Finding the share of Te replaced by Se at which InBi2SbTe6 (Cm) reaches a target lattice parameter c

At what share of Te replaced by Se is the lattice parameter c of InBi2SbTe6 (Cm) equal to 7.53 Å, within 0.02 Å? We answer with PET-OMat-S+D3(BJ) runs in UPET 0.3.1. Runs are possible only at 0, 33.3, 50, 83.3 and 100 %.

Start at 100 %: the result is 7.10 Å. Since the first run sat at the end of the range and came out too low, the search can move in one direction only. Step: 83.3 %, giving 7.17 Å. The last step pointed the right way but stopped short. At 50 %, further on, the result is 7.31 Å. The last step went the right way but not far enough, so the next run is at 33.3 %, further on. It gives 7.36 Å. Still short of the target in the right direction, we move further to 0 %. It yields 7.52 Å. The result meets the target 7.53 Å within the tolerance, so no further run is needed.